Which pressure gives AlN (wurtzite) the mean nearest-neighbour distance I wanted

I searched for the pressure at which the mean nearest-neighbour distance of AlN (wurtzite) comes to 1.9001 Å, with a tolerance of 0.0009 Å, running optB88-vdW in SIESTA. The only settings I can do runs at are 0, 1.5, 3, 4.5 and 6 GPa.

My first run was at 0 GPa, which gives 1.9074 Å. The result so far is too high, and pressure usually brings the atoms closer together. That points to 3 GPa, and the run there gave 1.8978 Å.

The target falls between 0 GPa and 3 GPa. At 1.5 GPa, between them, I get 1.9025 Å. Between the neighbouring settings 1.5 GPa and 3 GPa, the result crosses 1.9001 Å, yet both miss the tolerance. The best I have is 3 GPa, at 1.8978 Å. If you draw a straight line between the two, it reaches 1.9001 Å at about 2.3 GPa.